Which of 11 crystals that contain carbon has a shear modulus of 100.6 GPa, within 8.0 GPa? To answer this, the shear modulus of one candidate after another is calculated with r2SCAN in the unnamed plane-wave code. Earlier calculations provide the volume per atom for every candidate. These values are collected in the following table.

```
candidate          volume per atom (Å³)
TaW2C3 (P-6m2)                    10.74
ZrVC2 (P-6m2)                     13.01
TiWC2 (P4/mmm)                    10.16
CdCO3 (R-3c)                      11.50
Si3C (P-4m2)                      14.70
GeC7 (P-43m)                       7.14
TiNb3C2N2 (P-6m2)                 10.66
V2SiC (P4/mmm)                    11.65
Rb2PdC2 (P-3m1)                   26.46
Ge7C (Pmn2_1)                     19.86
ZrHf2CN2 (P-3m1)                  12.06
```

Earlier results for crystals that contain carbon show that those with a larger volume per atom mostly have a lower shear modulus. This trend guides the choice of the next candidate. The first candidate is TiNb3C2N2, and its shear modulus comes out as 128.6 GPa. Since the last result is too high, V2SiC is chosen next for its larger volume per atom of 11.65 Å³. The calculation gives 98.7 GPa. This is the crystal the search was looking for, so no further candidates need to be checked.